**Dependence of the volume per atom of SiGeO4 (C2) on strain along [001] under uniaxial stress**

The question addressed here is at which strain along [001] under uniaxial stress the volume per atom of SiGeO4 (C2) comes to 15.917 Å³ within 0.040 Å³. Calculations with PBE in Quantum ESPRESSO provide the answer. Runs can be carried out at -4.5, -3, -1.5 and 0 %, and at no other setting.

The first run, at 0 %, gives 16.004 Å³.

The value obtained so far is too high. Since stretching a crystal usually gives it more volume, the next run uses -1.5 %, which gives 15.794 Å³.

No available setting meets the target within the tolerance. The target of 15.917 Å³ lies between the results for the neighbouring settings -1.5 % and 0 %, but neither result is close enough. The nearest is 0 %, with 16.004 Å³, and a linear interpolation between the two reaches the target at about -0.6 %.